The aim was to find, among 12 crystals that contain silicon, a crystal whose maximum zone-centre phonon frequency without LO shift equals 1075 cm⁻¹ to within 40 cm⁻¹. Each candidate was calculated in turn using PBEsol in Quantum ESPRESSO 7.5.

The mean nearest-neighbour distance of each candidate, as obtained in earlier calculations, appears in the table below.

```
candidate	structure	mean nearest-neighbour distance (Å)
Ni2AgSi	Heusler	2.5077
SiGeO4	P-42_1m	1.7937
SiO2	P3_121	1.6205
SiPb2	fluorite	3.0226
BaAlSi	P-6m2	2.8309
HfSiGe2O8	Cmmm	1.8615
CaSi2	I4_1/amd	2.5461
Y2Si2O7	C2/m	1.7451
Si2SnO6	C2/c	1.6640
SiO2	Pna2_1	1.6199
SiGe3	P-6m2	2.4120
SiGeS4	I-4	2.1522
```

Among crystals that contain silicon, earlier results show that a larger mean nearest-neighbour distance generally goes with a lower maximum zone-centre phonon frequency without LO shift. This trend guided the choice of candidates.

We began with SiPb2, for which the maximum zone-centre phonon frequency without LO shift was calculated to be 173 cm⁻¹. Since the value was too low, SiGeO4 was calculated next, its mean nearest-neighbour distance of 1.7937 Å being smaller. The result was 873 cm⁻¹. The result lies below the target. The next candidate, SiO2 (Pna2_1), has a smaller mean nearest-neighbour distance (1.6199 Å) and gave 1179 cm⁻¹. A straight line through the last two results places the target at a mean nearest-neighbour distance of about 1.6790 Å. Of the remaining candidates, Si2SnO6 (1.6640 Å) comes closest, and it gave 1095 cm⁻¹. This crystal thus satisfies the target of 1075 cm⁻¹ and concludes the search.